**Which of the crystals of space group Imma has the band gap we are after?**

The task is to find, among 10 crystals of space group Imma, a crystal whose band gap is 4.29 eV within 0.10 eV. We use LDA in SIESTA and calculate one candidate after the other. For each candidate, the volume per atom is known from earlier calculations, as shown in the table.

| candidate | volume per atom (Å³) |
|---|---|
| AlCuW | 12.94 |
| Mg2SnO4 | 11.49 |
| AlInCdO4 | 11.87 |
| ZrVW | 16.73 |
| InCuSnO4 | 12.44 |
| BaPbO3 | 15.62 |
| Mg2HfO4 | 11.43 |
| MgZnSnO4 | 11.18 |
| HfVW | 16.36 |
| TiVW | 15.26 |

Earlier results for crystals of space group Imma show that those with a larger volume per atom mostly have a smaller band gap. We use this to guide the choice.

First we calculate HfVW and obtain 0.00 eV.

Too low. Next is Mg2HfO4, whose volume per atom is smaller, at 11.43 Å³. Its result is 4.28 eV.

That meets the target of 4.29 eV within the tolerance, so this is the crystal we wanted.